This search sought the biaxial strain in the (0001) plane giving Ga5InN6 (P3m1) a volume per atom of 12.004 Å³, within 0.020 Å³. All runs used PET-MAD-S 1.6 with UPET 0.3.1. Runs were possible only at -1, -0.5, 0, +0.5 and +1 %.

The first run, at 0 %, gave 12.045 Å³. The value so far was too high. Since stretching a crystal usually gives it more volume, the next run used −1 %, which gave 11.867 Å³.

With the target between the values at −1 % and 0 %, the next setting was −0.5 %. It returned 11.957 Å³. Results for the neighbouring settings −0.5 % and 0 % fell on either side of 12.004 Å³, both outside the tolerance, so no setting was found. Interpolating linearly gave about −0.23 %. The closest run was 0 %, with 12.045 Å³.